# Adjusting the number of layers until Cu2WS4 (P-42m) has the wanted electron affinity

At what number of layers does Cu2WS4 (P-42m) reach an electron affinity of 4.17 eV, to within 0.01 eV? I run r2SCAN+D3(BJ) calculations in the unnamed plane-wave code to answer that. The available runs cover 1, 2, 3 and 4 layers, with nothing in between.

Starting at 3 layers, I get a value of 4.24 eV. That is too high, and one run does not tell me which way to go, so I make a second run at 1 layer. It gives 4.08 eV. The target sits between what 1 layer and 3 layers give. I run 2 layers, between them, which gives 4.16 eV. That is within the tolerance, and the search stops here.